The question here is at which share of S replaced by Se the mean nearest-neighbour distance of SnS2 (Fd-3m) reaches 2.75 Å, within 0.01 Å. Calculations with PET-OMat-S in UPET answer it. One thing to be aware of is that the setting cannot be varied freely. Runs are possible at 0, 12.5, 50, 87.5 and 100 % and at no other values.

A first run at 50 % gives 2.66 Å. Since the result falls short and one run says nothing about the direction, the next step is simply a test at 87.5 %. That gives 2.71 Å. Moving in the same direction was correct but did not go far enough. At 100 %, further along, the value is 2.75 Å. This result is within the tolerance, which ends the search.